The question is which of 9 films that contain zinc has a surface energy of 0.55 J/m², to within 0.06 J/m². To answer it, we calculate the surface energy candidate by candidate, using SevenNet-l3i5+D3(BJ) in SevenNet. Each candidate's mean nearest-neighbour distance is known from earlier calculations, as shown in this table:

```
candidate        crystal structure    film  mean nearest-neighbour distance (Å)
MgZnF4(100)                   Cmmm  13.4 Å                                1.989
MgZn3O4(010)                    Cm   4.9 Å                                1.921
Mg2ZnHgSe4(010)                 Cm   8.4 Å                                2.494
Mg4ZnO5(100)                  C2/m   8.6 Å                                1.982
Zn3CdO4(11-20)                P3m1   6.7 Å                                1.958
ZnP2O6(001)                   C2/c   7.1 Å                                1.574
ScZnInO4(11-20)                R3m   8.6 Å                                2.004
Zn4Se3S(11-20)                 R3m   3.9 Å                                2.350
MgZnO2(11-20)                 R-3m   9.0 Å                                2.050
```

We can use a trend seen in earlier results for films that contain zinc. Those with a larger mean nearest-neighbour distance mostly have a lower surface energy, which tells us where to look.

We start with Zn3CdO4(11-20). Its surface energy comes out as 0.98 J/m². We are above the target, which points to a larger mean nearest-neighbour distance. The next candidate is MgZnO2(11-20), with a mean nearest-neighbour distance of 2.050 Å, and it gives 2.12 J/m². Here the rule of thumb fails, since MgZnO2(11-20) gives a value further from the target. The mean nearest-neighbour distance is not all that matters, so we keep searching. Since the result is too high, the next candidate should have a larger mean nearest-neighbour distance. We take Mg2ZnHgSe4(010) (2.494 Å) and get 0.48 J/m². That is too low, so next we try a crystal with a smaller mean nearest-neighbour distance: Zn4Se3S(11-20), whose mean nearest-neighbour distance is 2.350 Å. It gives 0.52 J/m². That is the crystal we wanted. The search ends here.